### Looking through crystals of three elements for a crystal of the right density

Out of 11 crystals of three elements, which one has a density of 8.815 g/cm³, to within 0.200 g/cm³? I calculated the candidates one by one with EAM in LAMMPS. Here is the mean atomic mass of every candidate, which is already available.

| candidate | structure | mean atomic mass (u) |
|---|---|---|
| Fe3Co2Pt | P-3m1 | 80.1 |
| Fe2CoCu | P4/mmm | 58.5 |
| FeCoNi | P2/m | 57.8 |
| Fe4CoNi5 | P4/mmm | 57.6 |
| CoPd2Pt | P2/m | 116.7 |
| Ni2AgAu | P2/m | 105.6 |
| Fe2Ni3Au3 | P-4m2 | 109.8 |
| Ta3Co2Mo | Fmm2 | 126.1 |
| Fe2Co3Cu3 | P4mm | 59.9 |
| CoNiCu2 | I-4m2 | 61.2 |
| AlCoNi | half-Heusler | 48.2 |

To choose the next candidate, it helps that for crystals of three elements a higher mean atomic mass has mostly gone with a higher density in earlier results. I started with Ta3Co2Mo, whose density comes out as 13.751 g/cm³. Too high, so the next choice is Fe3Co2Pt, whose mean atomic mass is lower at 80.1 u. The result is 11.591 g/cm³. Since the result is too high, I moved to a crystal with a lower mean atomic mass, namely AlCoNi (48.2 u), which gives 6.024 g/cm³. A linear estimate based on the last two results points to a mean atomic mass of around 64.2 u. I took CoNiCu2, whose mean atomic mass of 61.2 u is closest, and got 8.930 g/cm³. So CoNiCu2 is the answer, with 8.930 g/cm³. In total this needed four runs.